## Search among crystals of space group P4mm for a crystal with a specified band gap

To identify a crystal with a band gap of 2.20 eV (tolerance 0.10 eV) among 9 crystals of space group P4mm, r2SCAN calculations were run in the unnamed plane-wave code for one candidate at a time.

Values of the volume per atom from earlier calculations are given for all candidates in the table that follows.

| candidate | volume per atom (Å³) |
|---|---|
| GdN | 13.8 |
| KTaO3 | 12.7 |
| GdO | 13.4 |
| PbTiO3 | 13.2 |
| Al3Cu | 14.7 |
| KNbO3 | 13.0 |
| TiCo | 13.3 |
| SnSe | 27.3 |
| CaO | 12.2 |

Earlier results for crystals of space group P4mm showed that those with a larger volume per atom mostly had a smaller band gap. This guided the choice of candidates.

The search began with GdO, which gave 0.00 eV. As the last result was too low, the search moved to a smaller volume per atom and took CaO (12.2 Å³), giving 3.28 eV. A linear estimate from the two most recent results put the target near a volume per atom of 12.6 Å³. The closest remaining candidate was KTaO3, with 12.7 Å³, which yielded 2.63 eV. The value was above the target. A crystal with a larger volume per atom, PbTiO3 at 13.2 Å³, was calculated next and yielded 2.15 eV. This crystal met the requirement, and the search ended after four runs.